InSb (zinc blende): adjusting share of In replaced by Ga to reach a wanted maximum zone-centre vibration frequency

We want to find the share of In replaced by Ga at which InSb (zinc blende) has a maximum zone-centre vibration frequency of 206.57 cm⁻¹, within 2.00 cm⁻¹. The runs are done with PET-OMAD-S, using UPET. We should keep in mind that runs can only be made at the following settings: 0, 25, 50, 75 and 100 %.

The first calculation is done at 50 %. It gives 198.64 cm⁻¹.
That is too low, and from one run we cannot tell which way to go. So we try 0 % as well, which gives 175.32 cm⁻¹.
A straight line through the last two runs reaches the target at about 67 %. The nearest available setting is 75 %, and it gives 206.67 cm⁻¹.
That lies within the tolerance of the target, so the search ends here.